# Effect of share of Si replaced by Ge on the density of Si3N4 (P6_3/m), with a target value in view

The aim is to find the share of Si replaced by Ge at which Si3N4 (P6_3/m) has a density of 4.07 g/cm³, to within 0.07 g/cm³. I use PET-OMat-S in UPET. I can run calculations only at the following settings: 0, 33.3, 50, 83.3 and 100 %.

Run one, at 33.3 %: 3.89 g/cm³. That is too low, and one run does not show which way to go, so I try 0 %. It gives 3.13 g/cm³. The last step went the wrong way, so I try 50 %, on the other side. It gives 4.23 g/cm³. Outcome: no suitable setting. 33.3 % and 50 % are neighbouring settings whose results enclose 4.07 g/cm³, but each misses the tolerance. Best of the two is 50 % (4.23 g/cm³). By linear interpolation the target would be met at about 42 %.